Using MACE with MACE-MPA-0, we calculate the elastic constant C33 of one candidate at a time until one of the 11 crystals of space group R-3m comes within 10.0 GPa of 54.5 GPa. The following table gives the volume per atom for each candidate, as obtained in earlier calculations.

```
candidate   volume per atom (Å³)
Al6As2C3                  15.012
CaZrP2                    21.325
Al2Cu3Rh3                 13.613
Li2Pd3Se8S                22.077
CuMo                      14.122
Ta2Al3Cu                  15.008
Zr2V3Mn                   16.012
Ge3Sn3P8                  22.009
LiGa4Fe6                  13.377
Ti2V2WC5                   9.670
ZrHf2Ti2N5                10.974
```

We can use what is known about crystals of space group R-3m. In earlier results, those with a larger volume per atom mostly had a lower elastic constant C33, and we choose the next candidate accordingly.

Our first calculation is for Ti2V2WC5, with a result of 473.2 GPa. The result is above the target, so the next candidate should have a larger volume per atom. We take Li2Pd3Se8S, whose volume per atom is 22.077 Å³, and get 53.5 GPa. The answer is Li2Pd3Se8S: its 53.5 GPa meets the target, and we needed two runs to find it.